### Selection of a crystal from films with (110) faces that contain silver for a set work function

To identify which of 11 films with (110) faces that contain silver had a work function of 4.64 eV within 0.05 eV, the candidates were calculated individually with PBEsol in VASP 6.6.1. For each candidate, the mean nearest-neighbour distance obtained in earlier calculations is listed in the table that follows.

| candidate | crystal structure | film | mean nearest-neighbour distance (Å) |
|---|---|---|---|
| TiAg2Au(110) | P4/mmm | 4.8 Å | 2.7803 |
| LiScAg2(110) | – | 10 Å, Li at the surface | 2.7919 |
| MgCdAg2(110) | Heusler | 7.0 Å | 2.8337 |
| AgRh4(110) | – | 13 Å, Ag at the surface | 2.6493 |
| K2AgHg3(110) | – | 9 Å, Ag at the surface | 3.0045 |
| MgAg(110) | CsCl type | 9.3 Å | 2.8177 |
| Co2Ag(110) | I4/mmm | 7.5 Å | 2.3917 |
| YAg(110) | CsCl type | 12.7 Å | 3.0197 |
| Al2NiAgRu(110) | I4mm | 6.3 Å | 2.4884 |
| AlCu2Ag2(110) | I4mm | 6.3 Å | 2.5302 |
| LiGaAgPTe(110) | – | 10 Å, Ag at the surface | 2.5217 |

Among films with (110) faces that contain silver, a larger mean nearest-neighbour distance had been found mostly to go with a smaller work function in earlier results. The search made use of this trend. Starting with MgCdAg2(110), the calculation gave 4.31 eV. As the value fell short of the target, the next candidate was TiAg2Au(110), whose mean nearest-neighbour distance was smaller at 2.7803 Å. The result was 4.32 eV. The value lay below the target, so the search moved to a smaller mean nearest-neighbour distance. For AgRh4(110), with 2.6493 Å, the calculation gave 4.44 eV. A linear estimate based on the last two results gave a mean nearest-neighbour distance of about 2.4310 Å. The candidate Co2Ag(110), with 2.3917 Å, was closest and resulted in 4.64 eV. This crystal satisfied the requirement of 4.64 eV, and the search closed after four runs.